For SiO2 (Cc), the question is at which strain along [010] under uniaxial stress the volume per atom reaches 15.31 Å³, within 0.03 Å³. Calculations with PBEsol in VASP 6.6.1 answer it one run at a time. The calculations can only be carried out at a fixed set of settings, namely -3.6, -2.4, -1.2 and 0 %.

Starting at -3.6 %, the calculation returns 14.84 Å³. It is known that stretching a crystal usually gives it more volume. Because the result obtained so far is too low, the next run uses -2.4 %, and it yields 15.07 Å³.

If the result changed in a straight line, the target would lie at about -1.1 %. The run at -1.2 %, the nearest available setting, gives 15.30 Å³. With this, the target of 15.31 Å³ is met within the tolerance, and no further runs are needed.